Goal: find the pressure at which K6ZnSe4 (P6_3mc) has a lattice parameter c of 7.8187 Å (±0.0100 Å). All runs used r2SCAN in VASP. Runs are only available at 0, 0.5, 1 and 1.5 GPa.

A first run at 0 GPa gives 7.9006 Å. Pressure usually shortens the lattice parameters. With the current value too high, that points to 0.5 GPa, and the run there gives 7.8194 Å. That is within the tolerance, so the search stops here.